### Finding the biaxial strain in the (010) plane that gives AlGa5As3P3 (Pm) the wanted mean nearest-neighbour distance

We look for the biaxial strain in the (010) plane that gives AlGa5As3P3 (Pm) a mean nearest-neighbour distance of 2.4081 Å, within 0.0020 Å, using PBE calculations in VASP 6.6.1. The settings that can be run are 0, +1.2, +2.4 and +3.6 %, and nothing in between.

The first run, at +3.6 %, gives 2.4508 Å. So far the result is too high, and it is known that stretching a crystal usually moves its atoms apart. The search therefore continues with +2.4 % and obtains 2.4390 Å. A straight line through the last two runs reaches the target at about −0.7 %. The nearest available setting is 0 %, which gives 2.4084 Å. With this, the result is within the tolerance and we stop after three runs.

The table below lists every run described above, in the order in which they were made.

```
strain (%),mean nearest-neighbour distance (Å)
3.6,2.4508
2.4,2.4390
0,2.4084
```